Which of 9 crystals that contain tungsten has a minimum direct gap of 5.3 eV, within 0.1 eV? The minimum direct gap is calculated for one candidate at a time with HSE06@PBE in GPAW 26.7.0. With PBE+D3(BJ), the crystal structures had been relaxed prior to the calculations reported here.

Below, each candidate appears with its known mean atomic mass.

\begin{tabular}{lrr}
\hline
candidate & structure & mean atomic mass (u) \\
\hline
ZnWO4 & C2/c & 52 \\
W4Se7S & Cm & 110 \\
W4Se5S3 & P3m1 & 102 \\
WMoSeS3 & Pm & 76 \\
WMoSe4 & C2/m & 99 \\
WMoSe4 & Pm & 99 \\
W2Te3Se & P-3m1 & 138 \\
W4Se3S5 & Pm & 94 \\
WMoTe2Se2 & P3m1 & 115 \\
\hline
\end{tabular}

Among crystals that contain tungsten, a higher mean atomic mass has mostly gone with a smaller minimum direct gap in earlier results, and the search uses this as a guide.

The first candidate is WMoSeS3, with a minimum direct gap of 2.0 eV. Too low. Moving to a lower mean atomic mass, the next choice is ZnWO4 (52 u), which yields 5.3 eV. This is the crystal that was looked for, and the search ends here.